Using PBE in VASP, we searched for the pressure at which the Fermi velocity of ZrN (rock salt) equalled 10.16 ×10⁵ m/s within 0.01 ×10⁵ m/s. Calculations were limited to the settings 0, 2.5, 5 and 7.5 GPa.

A first run was made at 0 GPa. It gave 9.99 ×10⁵ m/s. With the first run at the end of the available range and its result too low, every remaining candidate lay on one side. We took 2.5 GPa next and obtained 10.07 ×10⁵ m/s. Treating the last two results as lying on a straight line gave an estimate of about 5.3 GPa, so the next run was made at 5 GPa, yielding 10.16 ×10⁵ m/s. With the result inside the tolerance around the target of 10.16 ×10⁵ m/s, the search finished after three runs.